## Search over pressure for a prescribed lattice parameter c of SiO2 (P6_222)

At which pressure does the lattice parameter c of SiO2 (P6_222) come to 5.553 Å within 0.003 Å? This was determined from a series of PBE calculations performed with GPAW 26.7.0. Runs are available at 0, 2.5, 5 and 10 GPa and at no other settings.

At 0 GPa, the calculated value is 5.613 Å. The value obtained so far is too high. Since pressure usually shortens the lattice parameters, the next run was made at 2.5 GPa, which gives 5.590 Å. A straight line through the last two runs reaches the target at about 6.5 GPa. The nearest available setting is 5 GPa, which gives 5.572 Å. The last two values, joined by a straight line, point to about 7.6 GPa. Since 10 GPa is the closest available setting, it was used next and gives 5.552 Å. This lies within the tolerance, and the search ends here.